### Films with (100) faces that contain germanium: search by net spin moment per atom

Which of 12 films with (100) faces that contain germanium has a net spin moment per atom of 0.44 μB, within 0.03 μB? We calculate the net spin moment per atom one candidate at a time with r2SCAN in VASP. We relax the crystal structures with PBEsol before these calculations. Earlier calculations give the density of states near the Fermi level for every candidate, as the following table shows.

\begin{tabular}{lrrr}
\hline
candidate & crystal structure & film & DOS within 0.2 eV of the Fermi level (states/eV per atom) \\
\hline
MnAlGe(100) & P4/nmm & 7.7 Å & 0.364 \\
MnAl2FeGe2(100) & – & 8 Å, Fe at the surface & 0.457 \\
MgMn2InGe2(100) & – & 8 Å, In at the surface & 0.498 \\
CaMn2Ge2(100) & I4/mmm & 7.9 Å & 0.601 \\
HfMnAl2Ge2(100) & – & 8 Å, Hf at the surface & 0.339 \\
CoRuSiGe(100) & P2\_1 & 9.2 Å & 0.481 \\
MgMn2ZnGe2(100) & – & 8 Å, Zn at the surface & 0.570 \\
MnCrAl2Ge2(100) & – & 8 Å, Cr at the surface & 0.510 \\
MgMnGe(100) & P4/nmm & 5.7 Å & 0.537 \\
MgMn2GaGe2(100) & – & 8 Å, Ga at the surface & 0.555 \\
LaFeGe3(100) & I4mm & 8.6 Å & 0.419 \\
CoPdGe(100) & P4/nmm & 3.6 Å & 0.652 \\
\hline
\end{tabular}

Earlier results for films with (100) faces that contain germanium suggest a rule of thumb. If the density of states near the Fermi level is higher, the net spin moment per atom is mostly larger as well, and this steers the search.

Our first calculation, for MgMnGe(100), yields 1.09 μB.

Too high, so we pick MnAlGe(100), with a lower density of states near the Fermi level of 0.364 states/eV per atom, and get 0.95 μB.

This is too high, so we move to a crystal with a lower density of states near the Fermi level: HfMnAl2Ge2(100), with 0.339 states/eV per atom. It gives 0.44 μB.

That makes this crystal the one we want, and we stop here.